Finding the strain along [100] under uniaxial stress that gives Ge3SnTe4 (C2/m) a chosen mean nearest-neighbour distance

Using PBEsol in VASP, we look for the strain along [100] under uniaxial stress that brings the mean nearest-neighbour distance of Ge3SnTe4 (C2/m) to 2.946 Å, within 0.001 Å. You may choose only among -3.6, -2.4, -1.2 and 0 %, since no other settings can be run.

The first run, at 0 %, gives 2.956 Å. At this point the value is too high. It is known that stretching a crystal usually moves its atoms apart, so the search moves to -2.4 %. The result there is 2.947 Å. With this result close enough to 2.946 Å, the search ends after two runs.